What biaxial strain in the (001) plane brings the volume per atom of In5Sb2P3 (Cm) to 30.6 Å³, within 0.1 Å³? This was settled by calculations with MACE-MPA-0, using MACE. Runs can only be carried out at the following settings: 0, +1.2, +2.4 and +3.6 %.

The first run, at 0 %, gave 30.0 Å³. The run so far gave a value that is too low, and stretching a crystal usually gives it more volume. This points towards +2.4 %, which was run next and gave 30.6 Å³. The target of 30.6 Å³ is met within the tolerance, so no further runs were needed.